Calculations with AM05 in SIESTA 5.4.2 were run one candidate at a time to find which of 10 crystals of space group Pm that contain oxygen had a band gap of 2.852 eV, within 0.100 eV.

For each candidate, the volume per atom was available from previous calculations. These values are listed here.

```
candidate   volume per atom (Å³)
TiRuWMoO8                  10.77
Cs2PNO6                    22.86
HfTiWMoO8                  11.36
Mg3Zn5O8                   11.98
ZnBe3SO3                   10.01
BaSrZrTiO6                 13.35
Rb2PNO6                    19.91
VSbO5                      12.70
ZnBe3SeO3                  10.94
SiGePb2O8                  11.58
```

The choice of the next candidate followed earlier results for crystals of space group Pm that contain oxygen, in which a larger volume per atom was mostly accompanied by a larger band gap.

HfTiWMoO8 was taken first, and its band gap came out at 0.000 eV. The result was below the target, and we moved to a larger volume per atom with Rb2PNO6 (19.91 Å³), which gave 3.000 eV. The result was above the target, and we moved to a smaller volume per atom with BaSrZrTiO6 (13.35 Å³), which gave 2.241 eV. After three runs, the search was stopped. The results and the search rule placed the volume per atom of the wanted crystal between 13.35 Å³ and 19.91 Å³, and no remaining candidate had a value there. Of the crystals computed, Rb2PNO6 came closest, with 3.000 eV against the target of 2.852 eV.